Looking among crystals of the NiAs type for a given volume per atom

Aim: find which of 13 crystals of the NiAs type reaches a volume per atom of 33.783 Å³, give or take 0.600 Å³. Method PBEsol, program ABINIT, one crystal at a time.

For all candidates the mean atomic mass is known beforehand, as listed here:

| candidate | mean atomic mass (u) |
|---|---|
| WP | 107 |
| ZrN | 53 |
| CoS | 45 |
| AlP | 29 |
| ScN | 29 |
| PtSb | 158 |
| NbN | 53 |
| PbTe | 167 |
| SnSe | 99 |
| MgSe | 52 |
| TiSe | 63 |
| ZrTe | 109 |
| PtSn | 157 |

For crystals of the NiAs type, earlier results suggest that the volume per atom is mostly larger where the mean atomic mass is higher. I pick candidates on that basis. The first crystal I calculate is PtSb, with a volume per atom of 20.589 Å³. That is below the target. I move to a higher mean atomic mass and take PbTe (167 u), which gives 33.994 Å³. This is the crystal I was looking for, and the search ends after two runs.